For NbMo3 (Cmmm), the aim is a volume per atom of 16.34 Å³ within 0.01 Å³. The strain along [010] under uniaxial stress is varied, and each setting is calculated with optB88-vdW in VASP. The available settings for this search are -2, -1, 0, +1 and +2 %, so the answer has to be taken from these alone.

The initial setting is -2 %, and it gives 16.18 Å³. With the value too low, the choice of the next setting follows from the fact that stretching a crystal usually gives it more volume. Accordingly, 0 % is tried next, and it yields 16.30 Å³. A straight line through the last two runs reaches the target at about +0.7 %. The nearest available setting is +1 %, which gives 16.36 Å³. Between 0 % and +1 % the result passes the target of 16.34 Å³, but neither of these neighbouring settings lands within the tolerance. The best available result is 16.36 Å³, from +1 %. Linear interpolation places the target at roughly +0.7 %.